Tuning the maximum zone-centre phonon frequency without LO shift of SiC (wurtzite) by pressure

Using PBE in VASP 6.6.1, we looked for the pressure at which the maximum zone-centre phonon frequency without LO shift of SiC (wurtzite) comes to 838.57 cm⁻¹, allowing a deviation of 3.00 cm⁻¹. The available runs are restricted to 0, 5, 10 and 15 GPa, and intermediate settings were not computed.

Starting at 15 GPa, we obtain 876.62 cm⁻¹. With the first run at an extreme setting giving too high a value, there was only one way to go, and 5 GPa was run next, giving 836.85 cm⁻¹. This is within the tolerance, which ends the search after two runs. By interpolation between the runs, 838.57 cm⁻¹ itself corresponds to about 5.43 GPa.